Goal: a mean nearest-neighbour distance of 2.0262 Å, within 0.0100 Å, among 11 crystals of space group Amm2. Method MACE-MPA-0+D3(BJ), program MACE 0.3.16, one crystal per run. Listed below: candidates and mean atomic mass (known beforehand).

<table>
<tr><th>candidate</th><th>mean atomic mass (u)</th></tr>
<tr><td>Zn4SeS3</td><td>54.6</td></tr>
<tr><td>KYHf2O6</td><td>58.1</td></tr>
<tr><td>KYTi2O6</td><td>32.0</td></tr>
<tr><td>Sc4ZrHfO10</td><td>38.1</td></tr>
<tr><td>KLaHf2O6</td><td>63.1</td></tr>
<tr><td>KScHf2O6</td><td>53.7</td></tr>
<tr><td>MgCd3Se4</td><td>84.7</td></tr>
<tr><td>KHf2TiO6</td><td>54.0</td></tr>
<tr><td>KYZr2O6</td><td>40.6</td></tr>
<tr><td>NaLaZr2O6</td><td>44.0</td></tr>
<tr><td>Ca2ZrTiO6</td><td>31.5</td></tr>
</table>

Among crystals of space group Amm2, those with a higher mean atomic mass have mostly had a larger mean nearest-neighbour distance in earlier results, so the search uses mean atomic mass as a guide.

1. Began with Ca2ZrTiO6, which gives 2.0072 Å.
2. To bring the result up, KYTi2O6 is calculated next, with a higher mean atomic mass of 32.0 u. It gives 2.0229 Å.

Accepted as the crystal looked for. Total: two runs.